At which strain along [11-20] under uniaxial stress does Zr4Nb2C3N3 (P-3m1) have a mean nearest-neighbour distance of 2.2727 Å, within 0.0006 Å? To be answered by PET-OMat-S calculations in UPET 0.3.1. Runs are available only at 0, +1.2, +2.4 and +3.6 %.

The first calculation, at 0 %, gives 2.2809 Å. Result of the first run is above the target. That run already sat at the limit of the range, so the search can only move one way. +2.4 % gives 2.2729 Å. This is within the tolerance around the target of 2.2727 Å, so the search ends here after two runs.